### The biaxial strain in the (001) plane at which Ge2N2O (Cmc2_1) reaches the wanted volume per atom

We looked for the biaxial strain in the (001) plane that brings the volume per atom of Ge2N2O (Cmc2_1) to 14.4 Å³, with a tolerance of 0.1 Å³, using PBEsol in GPAW 26.7.0. Only the settings -1.6, -0.8, 0, +0.8 and +1.6 % were possible for the runs.

At 0 %, the result is 14.0 Å³. So far the value is too low. We know that stretching a crystal usually gives it more volume, so the next step was +0.8 %, which gave 14.2 Å³. A linear estimate based on the last two runs gives about +1.60 %. We ran +1.6 %, as close to that as possible, and obtained 14.4 Å³. This meets the target of 14.4 Å³ within the tolerance, which ends the search.